### ZrCl4 (P2/c): finding the strain along [010] under uniaxial stress that gives the wanted band gap

The band gap of ZrCl4 (P2/c) should come to 3.541 eV (tolerance 0.007 eV). The strain along [010] under uniaxial stress is varied, and each setting is calculated with PBE+D3(BJ) in VASP. Runs can be done only at -4.5, -3, -1.5 and 0 %.

First run at 0 %: 3.585 eV.
Too high on the first run, which already used an extreme setting. The remaining choices all lie on one side. Trying -1.5 %: 3.542 eV.
Close enough to 3.541 eV. Stopped after two runs.